**The effective electron mass across crystals that contain bromine and the search for a desired value**

To identify, among 9 crystals that contain bromine, a crystal with an effective electron mass of 0.35 mₑ to within 0.01 mₑ, r2SCAN calculations in the unnamed plane-wave code are carried out for one candidate after another.

The band gap of every candidate is already known from previous calculations. The values are as follows.

```
candidate            band gap (eV)
CsNaPdI2Br4 (I-4m2)          0.643
YBiSbBrO4 (I4/mmm)           1.413
Ac4AsPH4Br2 (C2/m)           1.899
Cs3Na2Br5 (I4/mmm)           4.296
Cs2SnI5Br (I4mm)             0.555
K2SiI5Br (I4mm)              0.496
Te6Br2O11 (Cmcm)             3.031
Ca2AuBrO2 (R-3m)             3.253
Bi2IBrO2 (Pmn2_1)            2.437
```

In earlier results for crystals that contain bromine, the band gaps and effective electron masses have mostly risen together, a larger band gap usually meaning a larger effective electron mass. The selection follows this pattern.

The calculation for Bi2IBrO2, the first candidate, yields 0.58 mₑ. As the result exceeds the target, the next candidate should have a smaller band gap. YBiSbBrO4, with 1.413 eV, yields 0.26 mₑ. Joining the last two results by a straight line suggests a band gap near 1.701 eV. Among those left, Ac4AsPH4Br2 (1.899 eV) is the nearest and gives 0.38 mₑ. With three runs completed, the search has to be left unresolved. Its guiding rule and the results to date would place the band gap of the wanted crystal between 1.413 eV and 1.899 eV, a window that none of the candidates not yet tried occupies. The nearest approach was Ac4AsPH4Br2's 0.38 mₑ.